**Adjusting the pressure to reach a wanted density in Al7Pt4Ir (P2/m)**

We want the pressure at which Al7Pt4Ir (P2/m) has a density of 10.4 g/cm³. A deviation of up to 0.1 g/cm³ is acceptable. The calculations use PET-OMAD-S in UPET 0.3.1. The calculations are limited to the settings 0, 4, 8 and 16 GPa.

A first calculation at 0 GPa yields 9.5 g/cm³. Physics helps here: pressure raises the density. The current value is too low. So we move to 4 GPa. Its result is 9.8 g/cm³.

We are closer, but still short of the target. We push on to 8 GPa and get 10.0 g/cm³. A linear estimate from the last two runs gives about 16.0 GPa. The nearest setting we can use is 16 GPa. There the value is 10.4 g/cm³. That is close enough to 10.4 g/cm³. No further run is needed.